The task is to find the biaxial strain in the (0001) plane at which Al3GaO6 (R3) has a band gap of 4.92 eV, within 0.05 eV. I use PBE calculations in VASP for it. I can run the calculations at -2.4, -1.2, 0, +1.2 and +2.4 % and at no other settings.

I start at +2.4 % and get 3.99 eV. A value below the target came from the very first run, which used an extreme setting. Only the settings on the opposite side are left, and +1.2 % is tried next, giving 4.28 eV. Going by a straight line through the last two points, the target lies at about −1.4 %. So I take −1.2 %, the nearest setting, which gives 4.73 eV. Drawing a straight line through the last two results, I expect the target near −2.2 %. I run the nearest available setting, −2.4 %, and get 4.91 eV. It falls within the tolerance, which ends the search after four runs.